Which strain along [100] under uniaxial stress gives BaMgTe2O7 (Ama2) a uniaxial stress of -5.14 GPa? A deviation of up to 0.50 GPa is accepted. The uniaxial stress is calculated with PET-OMat-S in UPET 0.3.1. The choice of setting is limited to -3, -1.5, +1.5 and +3 %.

The first setting tried is +3 %. It yields 4.99 GPa. The value so far is too high. Since more stretching needs more tensile stress, the next setting is -1.5 %. It gives -2.65 GPa.

A straight line through the last two results points to -3.0 %. The nearest setting we can use is -3 %. It gives -5.44 GPa. The target is -5.14 GPa, and this result lies within the tolerance. We stop here.